**Pressure and the density of Na2La2SbCl5 (I4/mmm)**

For Na2La2SbCl5 (I4/mmm), the pressure is sought that gives a density of 3.14 g/cm³ to within 0.01 g/cm³. Each setting is evaluated with r2SCAN+D3(BJ) in VASP 6.6.1. Calculations are available only at 0, 0.5, 1 and 2 GPa, so the question can be answered only for these settings.

At 0 GPa, the initial calculation yields 3.07 g/cm³. Given that pressure raises the density, and that the present value is too low, the setting 0.5 GPa follows. Its result is 3.14 g/cm³. This lies within the tolerance, and the search ends.